# Finding a crystal with a given transverse speed of sound among crystals that contain zinc

We have 11 crystals that contain zinc. We look for one with a transverse speed of sound of 3.04 km/s, within 0.05 km/s. Each candidate is calculated separately with PBEsol, using VASP 6.6.1. The mean atomic mass is known in advance for each crystal. Here are the values.

```
candidate   structure  mean atomic mass (u)
ZnSiO3           R-3c                 28.29
MgZnCd2Se4        R3m                 78.80
MgZnFeH6        F-43m                 16.84
Zn4Te2SeS       P-42m                 78.47
Mg2ZnCdO4       P-4m2                 36.30
ZnHgTeSe         Pmm2                118.14
MgZnCd2Te4      P-4m2                103.11
Zn2SeS           P3m1                 60.45
Li2Zn2SbP       P-4m2                 49.56
ZnCdC2O6          R-3                 29.78
ZnCdSe2         P-4m2                 83.93
```

Earlier results for crystals that contain zinc show that those with a higher mean atomic mass mostly have a lower transverse speed of sound. We use this to choose the next candidate.

Start with ZnHgTeSe. Its transverse speed of sound is 1.62 km/s.

The result lies below the target. So we turn to Li2Zn2SbP, which has a lower mean atomic mass of 49.56 u. Its value is 2.91 km/s.

A straight line through the last two results puts the target at a mean atomic mass of about 42.65 u. Of the crystals left, Mg2ZnCdO4 comes nearest, with 36.30 u. It gives 2.70 km/s.

The value for Mg2ZnCdO4 went away from the target. The mean atomic mass is clearly not the only factor. The search continues. We are too low. A crystal with a lower mean atomic mass should help. ZnSiO3 has 28.29 u and gives 3.06 km/s.

This crystal meets the target of 3.04 km/s. We stop after four runs.